Sought is the crystal among 12 crystals of four elements with a formation energy of −2.453 eV/atom, within 0.100 eV/atom. The formation energy is calculated one candidate at a time with PBEsol in VASP 6.6.1. Earlier calculations give the following values of mean nearest-neighbour distance for the candidates.

| candidate | mean nearest-neighbour distance (Å) |
|---|---|
| Cr4CdFeS8 (F-43m) | 2.348 |
| Sr3CaBr2N2 (Pm) | 2.683 |
| AlIn4As3N2 (Cm) | 2.293 |
| SrZr2PbO6 (Amm2) | 2.124 |
| Ca2NbSnO6 (I4/m) | 2.096 |
| CaTa4Sn3O14 (R-3m) | 2.064 |
| In3SbPN (P3m1) | 2.398 |
| Mg4TeSe2S (Pm) | 2.537 |
| SrAl2B2O7 (R32) | 1.551 |
| Ga2In3Sb4As (R3m) | 2.687 |
| MnFe2Co3Ni6 (Pmm2) | 2.445 |
| TaW2MoN4 (Amm2) | 2.175 |

Earlier results for crystals of four elements show that those with a larger mean nearest-neighbour distance mostly have a higher formation energy. This is used to guide the choice of candidates. The first candidate is Sr3CaBr2N2, with a formation energy of −1.454 eV/atom. Too high. A smaller mean nearest-neighbour distance is chosen next, that of MnFe2Co3Ni6 (2.445 Å), which yields −0.041 eV/atom. The result for MnFe2Co3Ni6 moved away from the target, against the rule of thumb, so the mean nearest-neighbour distance is not all that counts. The search is continued. Since the value is too high, CaTa4Sn3O14 is calculated next for its smaller mean nearest-neighbour distance of 2.064 Å. The result is −2.512 eV/atom. This crystal is therefore the one that was sought, and the search ends.